We search for the strain along [001] under uniaxial stress that brings the shear modulus of B2PN (P-4m2) to 202.7 GPa, within 0.6 GPa, using PBEsol calculations in Quantum ESPRESSO. Results can be obtained for 0, +1.5, +3 and +4.5 %, but not for intermediate or other settings.

At +1.5 %, the first run yields 211.3 GPa. Since the value is too high and one point gives no direction, +3 % is tried next, giving 207.4 GPa. A linear estimate from the last two runs gives about +4.8 %. The closest setting available is +4.5 %, which yields 202.8 GPa. The result meets the target of 202.7 GPa within tolerance, so the search stops here, after three runs.